The question is which of 12 crystals that contain aluminium has a minimum direct gap of 2.41 eV, within 0.09 eV. The minimum direct gap is calculated one candidate at a time with LDA in SIESTA 5.4.2. All calculations start from structures that PBE+D3(BJ) had already relaxed. Each candidate's mean atomic mass is already known. The table below shows these values.

```
candidate  structure  mean atomic mass (u)
Al4C3           R-3m                    21
AlIn3N4         Imm2                    53
AlB7N8            Cm                    13
AlB5P6         P-6m2                    22
Al8Se5S3          Pm                    44
Al4Se3S         P3m1                    47
AlPTe2S2          C2                    63
AlGaB2N4       P-6m2                    22
AlB5As6        P-6m2                    44
ZnAl2SiO6      P-3m1                    24
AlB5N6           R32                    14
ScAl2AsP2      P-6m2                    39
```

Earlier results indicate a rule for crystals that contain aluminium. Those with a higher mean atomic mass mostly show a smaller minimum direct gap. The search relies on this rule.

First, AlIn3N4 is calculated. The result is 0.20 eV.

The value is below the target. The next candidate needs a lower mean atomic mass. Al4C3 has 21 u and gives 2.41 eV.

This crystal fulfils the target of 2.41 eV. The search is complete.